For MgCdS2 (P3m1), the volume per atom should come to 23.595 Å³, within 0.040 Å³. Calculations with PBEsol in Quantum ESPRESSO determine the biaxial strain in the (10-10) plane needed. Calculations are available only at the following settings: -1, 0, +1 and +2 %.

The search begins at 0 %, with a result of 23.672 Å³. So far the result is too high. It is known that stretching a crystal usually gives it more volume. The search therefore continues with -1 % and obtains 23.462 Å³. No setting meets the tolerance. The target of 23.595 Å³ lies between the results for the neighbouring settings -1 % and 0 %, but neither is close enough. The nearer one is 0 %, with 23.672 Å³. A straight line between the two results reaches the target at about -0.4 %.